This search looks for the biaxial strain in the (001) plane that brings the mean nearest-neighbour distance of GaIn4Sb3As2 (R3m) to 2.7365 Å (tolerance 0.0010 Å). Calculations use PBE in VASP. The available settings are limited to 0, +1, +2 and +3 %, and the answer must be sought among these.

The first run, at 0 %, gives 2.7285 Å. With the value too low and knowing that stretching a crystal usually moves its atoms apart, we step over to +2 %. That run gives 2.7437 Å. Drawing a straight line through the last two points puts the target near +1.1 %. So next is +1 %: 2.7370 Å. This falls within the tolerance of the target, and the search ends after three runs.